The aim is to find the biaxial strain in the (001) plane for which Cu3Sn (Pmmn) has a volume per atom of 14.36 Å³, with a tolerance of 0.02 Å³. Each run is a calculation with MACE-MPA-0 in MACE. Calculations are available only at the following settings: -1.6, -0.8, 0, +0.8 and +1.6 %.

The first run, at +1.6 %, gives 14.61 Å³.

At this point the result is too high. It is known that stretching a crystal usually gives it more volume. The search therefore continues with +0.8 %, and the value becomes 14.52 Å³.

From a linear estimate based on the last two runs, the target should lie at about −0.62 %. Running at −0.8 %, the closest available setting, gives 14.35 Å³.

This meets the target within the tolerance. In total the search took three runs.